Selection of a crystal of prescribed minimum direct gap from crystals of three elements

Which of 10 crystals of three elements has a minimum direct gap of 7.124 eV (tolerance 0.200 eV)? Candidates are evaluated sequentially with revPBE+D3(BJ) in SIESTA 5.4.2. Earlier calculations give the formation energy of each candidate:

| candidate | structure | formation energy (eV/atom) |
|---|---|---|
| Al2SeS | P-3m1 | -0.7864 |
| ZnSnN2 | Pna2_1 | -0.1251 |
| Ga2SeS | P-3m1 | -0.6799 |
| Mg3Se2S | I-4m2 | -1.3207 |
| RbCuO | I4/mmm | -0.8703 |
| ZnSiN2 | Pna2_1 | -0.9915 |
| Ga3InSe4 | P3m1 | -0.5485 |
| Na3Li2F5 | R-3m | -2.9731 |
| K2Na3F5 | R-3m | -2.9189 |
| Mg4As2Se | P-6m2 | -0.4937 |

Previous results for crystals of three elements establish a tendency for the minimum direct gap to be smaller where the formation energy is higher. The search makes use of this.

The first candidate, ZnSiN2, gives a minimum direct gap of 3.974 eV. The value falls short of the target. K2Na3F5, whose formation energy is lower at -2.9189 eV/atom, is calculated next. It gives 6.280 eV. The last value lies below the target. Moving to a lower formation energy, Na3Li2F5 (-2.9731 eV/atom) is calculated, and 7.095 eV is obtained. This is the crystal that was sought, and the search ends.